Which of 9 crystals that contain silicon has a band gap of 6.47 eV, within 0.20 eV? The band gap is calculated with HSE06 in the unnamed plane-wave code, one candidate at a time. The geometry of each crystal was taken from a previous relaxation with PBE.

Each candidate's mean atomic mass is already available, as the table shows.

\begin{tabular}{lr}
\hline
candidate & mean atomic mass (u) \\
\hline
Si4Ge3Sn (Fmm2) & 56.1 \\
Si5PbN8 (Pm) & 32.8 \\
LaScSi2O7 (C2) & 32.0 \\
SiGe2SnO8 (Pmmm) & 35.0 \\
Si5Sn (P3m1) & 43.2 \\
MgZnSiGeO6 (R3) & 28.6 \\
SiGe4SnN8 (R3m) & 39.2 \\
YScSi2O7 (C2) & 27.5 \\
Sr2SiN2Cl2 (C2/m) & 43.2 \\
\hline
\end{tabular}

For crystals that contain silicon, earlier results show that mean atomic mass and band gap mostly move in opposite directions: a higher mean atomic mass usually means a smaller band gap. The choice follows from this.

1. Our first choice is Si5PbN8, and its band gap is 2.77 eV.
2. Since the value is too low, we choose YScSi2O7, whose mean atomic mass is lower, at 27.5 u. Its result is 6.61 eV.

This crystal meets the target of 6.47 eV within the tolerance, so it is the one we wanted.